Crystals that contain chlorine: selection by density

Among 10 crystals that contain chlorine, one with a density of 1.78 g/cm³ (tolerance 0.10 g/cm³) is sought. Candidates are calculated one by one using PBE in VASP.

For guidance, the mean atomic mass of each candidate is known and tabulated here.

| candidate | mean atomic mass (u) |
|---|---|
| SiPb2N2Cl2 (C2/m) | 77.3 |
| MgH4Cl2O2 (C2/m) | 14.6 |
| K2ZrWCl6 (P-3m1) | 56.6 |
| FeCl2 (rutile) | 42.2 |
| Cu3BiP2Cl2 (Fmm2) | 66.6 |
| Bi4P3Cl3 (Cm) | 103.5 |
| K4NaCl5 (I4/m) | 35.7 |
| K2ICl (R-3m) | 60.1 |
| Na6CdCl8 (Fm-3m) | 35.6 |
| BaSbCl (Cc) | 98.2 |

In earlier results for crystals that contain chlorine, mean atomic masses and densities mostly moved in the same direction: a higher mean atomic mass, a higher density. This trend guides the selection here.

The first candidate is K4NaCl5. Its density comes out as 1.93 g/cm³. Since the result is above target, Na6CdCl8 is chosen for its lower mean atomic mass of 35.6 u. It gives 2.40 g/cm³. Na6CdCl8 deviates from the expected trend: its value moved away from the target. Mean atomic mass alone does not determine the outcome. Continuing. Since the result is above target, MgH4Cl2O2 is chosen for its lower mean atomic mass of 14.6 u. It gives 1.79 g/cm³. That matches the target of 1.78 g/cm³, so this crystal is the one sought. The search is complete after three runs.